At which strain along [1-100] under uniaxial stress does the volume per atom of AlP (wurtzite) come to 20.978 Å³, within a tolerance of 0.020 Å³? This is established through calculations with PBE using VASP 6.6.1. The set of permitted settings comprises 0, +1, +2 and +3 % and nothing beyond these.

The search begins at 0 %, where the result is 20.859 Å³. The result so far is too low. The relation that stretching a crystal usually gives it more volume determines the side on which the search continues, and the calculation at +2 % yields 21.072 Å³.

A straight line through the last two runs reaches the target at about +1.1 %. The nearest available setting is +1 %, which gives 20.965 Å³. This value lies within the tolerance, and the search concludes.

All of the runs are collected below, in the sequence in which they were made.

| strain (%) | volume per atom (Å³) |
|---|---|
| 0 | 20.859 |
| 2 | 21.072 |
| 1 | 20.965 |